# In search of the right share of Pd replaced by Pt: the formation energy of Pd2SiGe (Pmn2_1)

At which share of Pd replaced by Pt does the formation energy of Pd2SiGe (Pmn2_1) reach -0.5382 eV/atom, within 0.0020 eV/atom? Calculations with PBE in CP2K are used to answer this question. Calculations are available only at the following settings: 0, 25, 50, 75 and 100 %.

Starting at 75 % gives a value of -0.5334 eV/atom.

Because the value is above the target and its trend is not yet known, the next run is placed at 50 %. It gives -0.5229 eV/atom.

That moved away from the target. The search therefore turns to the opposite side, at 100 %, which yields -0.5387 eV/atom.

This meets the target within the tolerance, and three runs were needed in all.

For exactly -0.5382 eV/atom, interpolation between the runs gives a setting of about 97.6 %.